**Dependence of the lattice parameter a of NiPdSi2 (P4mm) on pressure**

The question addressed here is at which pressure the lattice parameter a of NiPdSi2 (P4mm) comes to 3.2250 Å within 0.0020 Å. Calculations with PET-MAD-S 1.6 in UPET provide the answer. Calculations are available only at the settings 0, 1.5, 3 and 4.5 GPa.

Starting at 0 GPa, the calculation returns 3.2370 Å. Physical reasoning fixes the next step. The present value is too high, and pressure usually shortens the lattice parameters, so the search continues with 3 GPa, giving 3.2119 Å. A linear estimate from the last two results places the target near 1.4 GPa. The closest setting available, 1.5 GPa, yields 3.2242 Å. With the result inside the tolerance, the search is complete after three runs.

The runs are summarized below in the sequence in which they were made.

| pressure (GPa) | a (Å) |
|---|---|
| 0 | 3.2370 |
| 3 | 3.2119 |
| 1.5 | 3.2242 |